The aim is to find, among 10 crystals of space group P-42m, one with a formation energy of -0.843 eV/atom, within 0.030 eV/atom. Candidates are calculated one by one with r2SCAN in GPAW 26.7.0.

For each candidate, the volume per atom from earlier calculations is as follows:

| candidate | volume per atom (Å³) |
|---|---|
| ScAl2GaN4 | 11.710 |
| ZnIn2S4 | 23.961 |
| Na2HgI4 | 43.703 |
| YAl2GaN4 | 12.495 |
| In2CdSe4 | 29.160 |
| Al2GaInN4 | 11.906 |
| Al4SbAsP2 | 23.177 |
| NaLiTiCu2Se4 | 23.621 |
| Ag2HgI4 | 38.817 |
| AlGa2InSb4 | 30.335 |

The choice draws on earlier results for crystals of space group P-42m: there, a larger volume per atom usually comes with a higher formation energy.

Candidate one is ScAl2GaN4, at -1.330 eV/atom.

Too low, so the search moves to a larger volume per atom and takes In2CdSe4 (29.160 Å³), which yields -0.732 eV/atom.

By a linear estimate from the last two results, the target lies near a volume per atom of 25.921 Å³. The closest candidate left is ZnIn2S4 (23.961 Å³), which yields -0.842 eV/atom.

The search ends here. This crystal meets the target of -0.843 eV/atom.